Controlling the band gap of MgO (rock salt) by biaxial strain in the (111) plane

Calculations with G0W0@PBE in VASP serve to find the biaxial strain in the (111) plane that brings the band gap of MgO (rock salt) to 6.665 eV, to within 0.080 eV. The calculations rest on structures relaxed earlier with PBEsol. Calculations are available only at -1.5, 0, +1.5 and +3 %, so the answer must be chosen from these settings.

At +3 %, the starting point, the result is 6.406 eV.

The opening run, at the outermost setting, returned a value that is too low. The remaining candidates all lie on one side of it, so +1.5 % follows, with a result of 6.805 eV. With 6.665 eV lying between the results for the adjacent settings +1.5 % and +3 %, and neither result within the tolerance, no setting qualifies. The result for +1.5 %, 6.805 eV, is the closest. Linear interpolation suggests about +2.0 % as the setting that would reach the target.